Screening crystals of space group P4/mmm that contain chlorine for a target mean nearest-neighbour distance

Sought among 12 crystals of space group P4/mmm that contain chlorine: a mean nearest-neighbour distance of 2.772 Å, within 0.020 Å. Candidates are calculated one at a time with PBEsol in VASP.

Candidates and their known mean atomic mass:

| candidate | mean atomic mass (u) |
|---|---|
| Li2HCl | 12.58 |
| BaNa4S2Cl2 | 40.48 |
| Cs4TiSnCl12 | 62.42 |
| K2LiBiCl6 | 50.68 |
| Rb2CdPbCl6 | 70.32 |
| K2CdPbCl6 | 61.05 |
| CsKGe2Cl6 | 53.00 |
| Cs2CdPbCl6 | 79.81 |
| Y2PBr2Cl | 67.34 |
| LiInCl2 | 48.16 |
| LaSc2S4Cl | 49.06 |
| CsNaICl | 79.56 |

The search is guided by earlier results for crystals of space group P4/mmm that contain chlorine: where the mean atomic mass is higher, the mean nearest-neighbour distance is mostly larger as well.

1. First candidate: CsKGe2Cl6, 2.798 Å.
2. The result is too high, which points to a lower mean atomic mass. The next candidate is therefore K2LiBiCl6, with a mean atomic mass of 50.68 u, and it gives 2.753 Å.

This crystal is the one looked for, and the search ends here.